## Search for a wanted minimum optical phonon frequency among crystals of space group P3m1 that contain nitrogen

Among 10 crystals of space group P3m1 that contain nitrogen, the task is to find one with a minimum optical phonon frequency of 289.16 cm⁻¹, within 8.00 cm⁻¹. The minimum optical phonon frequency is calculated with r2SCAN in VASP, one candidate at a time. Earlier calculations give the bulk modulus of each candidate, as listed below.

```
candidate  bulk modulus (GPa)
Ga3P2N                 103.55
YScAlN3                205.33
MgGeN2                 148.96
GaB2PN2                212.88
YScInN3                186.44
AlBN2                  261.13
Al3P2N                 107.90
AlB2PN2                217.89
In3P2N                  79.48
Al3AsPN                100.03
```

The selection is guided by a trend seen in earlier results for crystals of space group P3m1 that contain nitrogen: a higher bulk modulus mostly comes with a higher minimum optical phonon frequency.

First, YScAlN3 is calculated, giving 147.17 cm⁻¹. That is too low. A candidate with a higher bulk modulus is needed, so AlBN2 (261.13 GPa) comes next and gives 318.20 cm⁻¹. That is too high. A candidate with a lower bulk modulus is needed, so AlB2PN2 (217.89 GPa) comes next and gives 209.61 cm⁻¹. Summary of the search: no match was found. The bulk modulus of the wanted crystal is expected to lie between 217.89 GPa and 261.13 GPa, based on the values obtained so far and the selection rule. The untried candidates all fall outside this range. The closest computed value is 318.20 cm⁻¹, for AlBN2.